Among 10 crystals that contain palladium, one is to be found whose density of states near the Fermi level equals 0.85 states/eV per atom within a tolerance of 0.03 states/eV per atom. The candidates are calculated one after another, with PBEsol in VASP 6.6.1. The table below lists the volume per atom of the candidates, taken from earlier calculations.

| candidate | volume per atom (Å³) |
|---|---|
| Fe5Co2NiPd2 (Amm2) | 11.917 |
| PdPt3Si4 (Amm2) | 14.250 |
| BePd2 (I4/mmm) | 12.142 |
| Co3Pd (P4/mmm) | 11.539 |
| Co3Pd (R-3m) | 11.624 |
| NbPdGe (P4/nmm) | 16.333 |
| MnFeNiPd (Pmm2) | 12.460 |
| BaGa2CdPd (P4/nmm) | 22.511 |
| InCuAgPd3 (P3m1) | 15.195 |
| Fe3Pd (C2/m) | 12.341 |

The selection is guided by earlier results for crystals that contain palladium, in which a larger volume per atom mostly accompanies a lower density of states near the Fermi level.

Fe3Pd is calculated first. The result is 0.97 states/eV per atom. A value above the target calls for a crystal with a larger volume per atom. The choice falls on PdPt3Si4 (14.250 Å³), which yields 0.14 states/eV per atom. Drawing a straight line through the two most recent results places the target near a volume per atom of 12.617 Å³. The candidate closest to this is MnFeNiPd (12.460 Å³), which yields 0.86 states/eV per atom. This result is within the tolerance of the target, so the search among the crystals is complete.